Screening crystals that contain lead for a given minimum direct gap

The aim is to find which of 10 crystals that contain lead has a minimum direct gap of 2.247 eV, within 0.100 eV. The minimum direct gap is calculated for one candidate at a time with SCAN in VASP. The crystal structures had been relaxed with LDA before these calculations.

The table lists the mean atomic mass of the candidates, which is already available.

| candidate | structure | mean atomic mass (u) |
|---|---|---|
| TiSnPb2O6 | I4/m | 68 |
| CsPb2Cl5 | I4/mcm | 91 |
| W2Pb3O9 | R-3c | 81 |
| HfTi2Pb3O9 | Cmmm | 69 |
| ScTaPb2O6 | P4/mmm | 74 |
| RbPbI2Br | Pmmm | 125 |
| Pb4Te2SeS | C2/m | 149 |
| CsPb2Br5 | I4/mcm | 118 |
| HgPbSeS | R3m | 130 |
| SnPbTe2 | R-3m | 145 |

Earlier results for crystals that contain lead show that those with a higher mean atomic mass mostly have a smaller minimum direct gap. This was used to guide the choice.

1. For the first candidate, Pb4Te2SeS, the result is 0.628 eV.
2. The result is too low, so a crystal with a lower mean atomic mass is chosen next: CsPb2Br5, with 118 u. It gives 3.524 eV.
3. From the last two results, a linear estimate gives roughly 132 u for the mean atomic mass. The candidate left that comes nearest is HgPbSeS (130 u). It gives 0.878 eV.
4. A straight line through the last two results puts the target at a mean atomic mass of about 124 u. Of the crystals left, RbPbI2Br comes nearest, at 125 u, and gives 2.383 eV.

Based on the results and the rule used to guide the search, the crystal sought should have a mean atomic mass between 125 u and 130 u. None of the remaining candidates falls within these limits, so the search was stopped. The nearest value came from RbPbI2Br (2.383 eV).